In this exercise we ask at which biaxial strain in the (001) plane the density of BiAsO4 (I4_1/a) reaches 7.38 g/cm³, within 0.01 g/cm³. We answer it with PBE calculations in VASP 6.6.1. Keep in mind that results can be obtained for -2, -1, 0, +1 and +2 % only, so those are the settings we can check.

We start at 0 %. The result is 7.32 g/cm³. The value so far is too low. Since stretching a crystal usually lowers its density, the next setting should be -2 %. It gives 7.45 g/cm³. A straight line through the last two runs reaches the target at about -0.9 %. The nearest available setting is -1 %, and it gives 7.38 g/cm³. We are within the tolerance now, and the search stops.

All of the runs so far are collected in the following table, listed in the order they were made.

```
strain (%),density (g/cm³)
0,7.32
-2,7.45
-1,7.38
```